**Searching crystals of space group C2/m that contain phosphorus for a wanted bulk modulus**

Here it is shown how one of 14 crystals of space group C2/m that contain phosphorus can be found with a bulk modulus within 7.00 GPa of 63.41 GPa. Each calculation is made with PET-OMat-S in UPET and covers a single candidate. The table below gives the formation energy for each candidate, as obtained in earlier calculations.

```
candidate  formation energy (eV/atom)
Ni2AsP                          -0.36
Na2TaNbP4                       -0.50
BaEuNi4P4                       -0.80
Mg6Sb2AsP                       -0.36
LiPSe2                          -0.50
Mg6SbAsP2                       -0.42
Na7Ag2P3                        -0.23
Ru3OsP8                         -0.60
Au2As2P                         -0.01
TaNb2P3                         -0.58
TaAsP                           -0.52
RuOs3P8                         -0.55
Ni3P2Cl2                        -0.43
CaBe2AsP                        -0.68
```

Among crystals of space group C2/m that contain phosphorus, a higher formation energy has mostly been found together with a lower bulk modulus in earlier results. The search is guided by this rule.

To begin with, the bulk modulus of Mg6SbAsP2 is calculated. It is 50.33 GPa.

The result lies below the target. For this reason Na2TaNbP4 is taken next, as its formation energy is lower (-0.50 eV/atom). A value of 57.01 GPa is obtained.

This result lies within the tolerance, and the search among the crystals is stopped here after two runs.